Let us ask at what biaxial strain in the (10-10) plane the mean nearest-neighbour distance of Al3AsP2 (P3m1) equals 2.3938 Å, allowing a tolerance of 0.0007 Å. The answer comes from calculations with GFN1-xTB, made in tblite. For this question the available settings are 0, +0.75, +1.5 and +2.25 %, and the answer must be drawn from among them.

A first calculation at 0 % yields 2.3890 Å.

It helps here to recall that stretching a crystal usually moves its atoms apart. The value obtained so far is too low, so the next run uses +1.5 %, on the side this indicates, and yields 2.3987 Å.

A straight line through the last two runs reaches the target at about +0.74 %. The nearest setting available is +0.75 %, which gives 2.3937 Å.

With this result inside the tolerance, the search is complete. It took three runs.